### Strain along [0001] under uniaxial stress as a handle on the Fermi velocity of CoPdSO (R3m)

In this exercise, the strain along [0001] under uniaxial stress is varied until the Fermi velocity of CoPdSO (R3m) lies within 0.040 ×10⁵ m/s of 2.897 ×10⁵ m/s. The Fermi velocity is calculated with AM05 in SIESTA. You may choose from -2.4, -1.2, 0, +1.2 and +2.4 %, and no other settings are possible.

Starting at 0 %, the result is 2.468 ×10⁵ m/s.

This is too low, and a single run does not show which way to go, so a second run is made at +1.2 %. It gives 2.288 ×10⁵ m/s.

From a linear estimate based on the last two runs, the target lies near -2.9 %. The closest setting we can use is -2.4 %, giving 2.899 ×10⁵ m/s.

Since this is within the tolerance, no further runs are needed. In total the search took three runs.